Among 12 point defects in crystals that contain tantalum, we want one whose change in volume per atom comes to −1.208 %, within 0.200 %. The calculations use PBE+D3(BJ) in VASP 6.6.1, one candidate at a time. Here is the distance to the site's neighbours for each candidate, as found in earlier calculations:

```
candidate   crystal structure                                              defect  mean distance to neighbours (Å)
TaMoSe2S2                P3m1  12.5% Cl, −1.5% biaxial strain in the (0001) plane                           2.4708
ZrHf2TaSe8               P2/m                          La-doped, cell of 24 atoms                           2.8632
Ta2PdS6                  C2/m                          Sb-doped, cell of 27 atoms                           2.9421
TaWSe2S2                 P3m1                          Nb-doped, cell of 24 atoms                           2.5181
TaW3SeS7                 P3m1                                             14.3% P                           2.5209
TaMoSe3S                 P3m1                          As-doped, cell of 24 atoms                           2.5681
Ta2CS2                   R-3m                           P-doped, cell of 35 atoms                           2.5127
TaMoS4                  P-6m2    25% As, −1.2% biaxial strain in the (0001) plane                           2.7870
TaInSe2S2                  Pm                          Sn-doped, cell of 24 atoms                           2.6483
Ta2Se3S                  P3m1                          Br-doped, cell of 24 atoms                           2.6968
TaMoTe2S2               P-6m2                           V-doped, cell of 24 atoms                           2.7236
Ta3NbSe8                P-6m2                                             12.5% I                           2.8016
```

Earlier results for point defects in crystals that contain tantalum show that those with a larger distance to the site's neighbours mostly have a larger change in volume per atom. We use this to guide our choice. For Sb-doped Ta2PdS6, the first one we try, the change in volume per atom is 1.247 %. To bring the value down, we go to a crystal with a smaller distance to the site's neighbours: TaMoS4 with 25% As, at 2.7870 Å. This gives 4.893 %. The value for TaMoS4 with 25% As went the wrong way, even though its distance to the site's neighbours suggested otherwise. So the distance to the site's neighbours is not all that counts, and we continue. Since the result is too high, the next candidate should have a smaller distance to the site's neighbours. We take P-doped Ta2CS2 (2.5127 Å) and get −0.468 %. With a straight line through the last two results, the target should be at a distance to the site's neighbours of about 2.4748 Å. Nearest to that among the rest is TaMoSe2S2 with 12.5% Cl, at 2.4708 Å, which gives −1.237 %. So this is the crystal we were looking for, and the search stops here after four runs.